## Screening crystals that contain ytterbium by their effective hole mass

In this example we search among 9 crystals that contain ytterbium. The goal is an effective hole mass of 1.1 mₑ, within 0.1 mₑ. We run PBEsol calculations in VASP 6.6.1, one candidate after another.

For each candidate, the minimum direct gap has been calculated before. These values are collected below.

```
candidate          minimum direct gap (eV)
Yb2SO (P4/mmm)                         1.9
SrYbMg4Bi4 (C2/m)                      0.4
CaYbMg4Bi4 (C2/m)                      0.5
NaYbSe2 (R-3m)                         2.8
SrYbMg4Sb4 (P2/m)                      0.7
NaYbTe2 (R-3m)                         2.3
YbLuAl2O6 (P-3m1)                      4.0
YbLaAl2O6 (P-3m1)                      3.7
YbYAl2O6 (P-3m1)                       4.0
```

Earlier results for crystals that contain ytterbium show a trend. Those with a larger minimum direct gap mostly have a larger effective hole mass. We use this to guide our choice. We start with NaYbSe2. The calculation gives 0.4 mₑ. The value lies below the target. The next candidate should have a larger minimum direct gap. YbLuAl2O6 has 4.0 eV, and it gives 1.1 mₑ. This crystal fits. The search is over.